### The mean nearest-neighbour distance of CoIr2Ru2 (R3m) as a function of strain along [0001] under uniaxial stress, and where it meets the target

The aim here is a mean nearest-neighbour distance of 2.643 Å for CoIr2Ru2 (R3m), accurate to 0.002 Å, and the setting to vary is the strain along [0001] under uniaxial stress. All runs use PET-OMat-S in UPET. We should keep in mind that runs can only be made at the following settings: 0, +1.5, +3 and +4.5 %.

Starting at 0 %, we find 2.629 Å. The value so far is too low. Since stretching a crystal usually moves its atoms apart, the next setting should lie on the side this indicates, and so we take +3 %, which gives 2.659 Å. The straight line through the two most recent results crosses the target close to +1.4 %. So we run at +1.5 %, the nearest setting, and get 2.644 Å. The result is close enough to the target of 2.643 Å, and no further runs are needed.

The following table gathers the runs from the preceding steps, kept in their original order.

```
strain (%)  mean nearest-neighbour distance (Å)
0                                         2.629
3                                         2.659
1.5                                       2.644
```